The aim is to find the share of N replaced by C at which the lattice parameter a of NbMoN2 (Pmm2) reaches 2.830 Å, to within 0.001 Å. This is determined from calculations with PBEsol in Quantum ESPRESSO. Calculations are available only at 0, 6.25, 12.5 and 25 %.

The first run, at 0 %, gives 2.834 Å. With the first result too high at an end of the range, only one side of the settings was left to try. Setting 6.25 % came next and yielded 2.829 Å. That is close enough to the target of 2.830 Å, and the search stops after two runs.